### The biaxial strain in the (0001) plane at which AlAs (wurtzite) reaches a given in-plane stress

Search for the biaxial strain in the (0001) plane that brings the in-plane stress of AlAs (wurtzite) to −4.594 GPa, within 0.400 GPa. The values are calculated with GFN1-xTB in tblite. Only the following settings are available: -3, -1.5, +1.5 and +3 %.

A first calculation at +3 % yields 3.661 GPa. Because more stretching needs more tensile stress and the current value is too high, the next setting to try is −1.5 %. This yields −2.206 GPa. A straight line through the last two runs reaches the target at about −3.3 %. The nearest available setting is −3 %. It gives −4.668 GPa. The result is close enough to the target −4.594 GPa. No further run is needed.